### Thickness of a film with (11-20) faces required for a given ionisation energy in ZnCdTe2 (P3m1)

The thickness of a film with (11-20) faces at which ZnCdTe2 (P3m1) attains an ionisation energy of 6.126 eV, within 0.010 eV, is sought through calculations with PBE0@PBE in GPAW. Structures had previously been relaxed with r2SCAN. The runs are restricted to 6.6, 8.8, 11 and 13.3 Å.

A first calculation at 6.6 Å yields 6.322 eV.

The next run uses 11 Å and gives 6.125 eV. It lies on the only remaining side, because the first run, at an extreme setting, was too high. This meets the target within the tolerance and concludes the search.